**Adjusting the strain along [001] under uniaxial stress to set the band gap of Na2H2SO (Pm)**

For Na2H2SO (Pm), the goal is a band gap of 3.665 eV within 0.008 eV, and r2SCAN calculations in VASP are used to find the strain along [001] under uniaxial stress that achieves it. The crystal structures used here had been relaxed beforehand with a different method, LDA. Only the settings -0.8, 0, +0.8 and +1.6 % were available for the calculations, and any answer must be drawn from them.

A first calculation at 0 % gives 3.771 eV.
The value is too high. Because one run cannot indicate the direction, a second one at -0.8 % is needed, and it gives 3.823 eV.
A straight line through the last two runs reaches the target at about +1.63 %. The nearest available setting is +1.6 %, which gives 3.664 eV.
This meets the target of 3.665 eV within the tolerance, and the search stops.